Going through crystals of space group Cc for one with the wanted formation energy

Goal: find which of 10 crystals of space group Cc has a formation energy of -1.15 eV/atom, within 0.09 eV/atom. We calculate the formation energy one candidate at a time with PBE in CP2K.

For a start, here is the volume per atom of each candidate from earlier calculations.

| candidate | volume per atom (Å³) |
|---|---|
| SiO2 | 15.49 |
| ScBSO2 | 12.69 |
| YPd3I2N2 | 23.33 |
| ZrSiN2O | 15.67 |
| SnO2 | 23.26 |
| SbPO5 | 17.01 |
| Au2PbS3 | 35.04 |
| TaSbO5 | 12.32 |
| GeO2 | 16.76 |
| Hf2SiN4 | 11.74 |

For crystals of space group Cc, past results show volume per atom and formation energy mostly rising together: a larger volume per atom, a higher formation energy. That steers the search. First candidate: GeO2, with a formation energy of -1.46 eV/atom. Below target. Next is SbPO5, with a larger volume per atom (17.01 Å³). Result: -1.20 eV/atom. This is the crystal we were looking for, found after two runs.